At what share of Zr replaced by Hf is the density of ZrN (rock salt) equal to 14.037 g/cm³, within 0.300 g/cm³? PBEsol calculations in GPAW 26.7.0 give the answer. The search is limited to 0, 25, 50, 75 and 100 %, as runs at other settings are not possible.

A run at 50 % yields 10.672 g/cm³.

The result is too low, and a single run cannot tell which way to move. At 100 % it is 13.969 g/cm³.

The result lies within the tolerance, so no further run is needed.